To find which of 14 crystals that contain lithium reaches a band gap of 1.63 eV (within 0.20 eV), I calculated candidates one after the other using PBE in GPAW 26.7.0. All structures had been relaxed beforehand with PBEsol.

Below is the mean atomic mass of each candidate, which was known beforehand.

| candidate | structure | mean atomic mass (u) |
|---|---|---|
| Li2PbSbP | P4mm | 75 |
| LiIn3Co6Sb3 | P-6m2 | 82 |
| Li2NbBiS6 | R-3 | 51 |
| LiSbF6 | R-3 | 30 |
| Li6NiPb2 | P-62m | 57 |
| NaLiTaNbO6 | C2 | 40 |
| CaLi2ZrS4 | Pc | 34 |
| Sr3LiRuO6 | R-3c | 42 |
| Ba2LiScO4 | P4/mmm | 49 |
| NaLiLa2Ti4O12 | I4/mmm | 35 |
| Li2Se | antifluorite | 31 |
| LiCdCu2 | P6_3/mmc | 62 |
| LiZn | R-3m | 36 |
| LiNbO3 | C2/m | 30 |

For crystals that contain lithium, previous results suggest that the mean atomic mass and the band gap mostly move in opposite directions. Candidates with a higher mean atomic mass should therefore have a smaller band gap, and I chose on that basis.

1. I started with LiSbF6, which gave 4.91 eV.
2. Since the result was too high, I moved to a crystal with a higher mean atomic mass, LiCdCu2 (62 u), and got 0.00 eV.
3. A straight line through the last two results puts the target at a mean atomic mass of about 51 u. Of the candidates left, Li2NbBiS6 comes nearest (51 u), and it gave 0.00 eV.
4. Since the result was too low, I moved to a crystal with a lower mean atomic mass, LiZn (36 u), and got 0.00 eV.
5. The value was below the target. Going to a lower mean atomic mass meant Li2Se, at 31 u, which gave 3.52 eV.
6. The last two results, joined by a straight line, point to a mean atomic mass of about 34 u. Among those left, CaLi2ZrS4 is closest with 34 u. Its result was 1.73 eV.

This one fits, and the search ended after six runs.